The minimum direct gap of films that contain selenium: a search for a given value

To identify which of 12 films that contain selenium reaches a minimum direct gap of 2.2 eV within 0.1 eV, the minimum direct gap is calculated candidate by candidate with PBE as implemented in GPAW. As a starting point, the mean nearest-neighbour distance of each candidate, as determined in earlier calculations, is shown below.

```
candidate	crystal structure	film	mean nearest-neighbour distance (Å)
InCuSeS(010)	Cc	12.1 Å	2.3760
Zn4SeS3(010)	Cm	7.8 Å	2.3154
CdSe(110)	zinc blende	8.7 Å	2.6224
BiSbSe3(100)	Pnma	11.6 Å	2.7181
Ge2SnTeSe2(11-20)	P3m1	8.3 Å	2.6774
ZnSe2(110)	Pa-3	6.7 Å	2.4566
Pb2SeS(110)	P4/mmm	9.2 Å	2.9427
ZnCdTeSe(11-20)	R3m	8.8 Å	2.5388
Si3Se2O4(100)	–	8 Å, Se at the surface	1.7693
ZrHfSe4(010)	P2_1/m	7.9 Å	2.5661
GaTlTeSe(100)	P4/mbm	4.2 Å	2.7228
Zn2SeS(11-20)	R3m	7.9 Å	2.3361
```

Among films that contain selenium, a larger mean nearest-neighbour distance has been found in earlier results to go mostly with a smaller minimum direct gap, and the selection was guided accordingly.

For ZnSe2(110), the first crystal calculated, the minimum direct gap comes out as 0.8 eV. This result is too low, so a crystal with a smaller mean nearest-neighbour distance is taken next: Si3Se2O4(100), with a mean nearest-neighbour distance of 1.7693 Å. It gives 3.6 eV. This result is too high, so a crystal with a larger mean nearest-neighbour distance is taken next: Zn4SeS3(010), with a mean nearest-neighbour distance of 2.3154 Å. It gives 2.3 eV. The target of 2.2 eV is reached within the tolerance, and the search was completed after three runs with this crystal.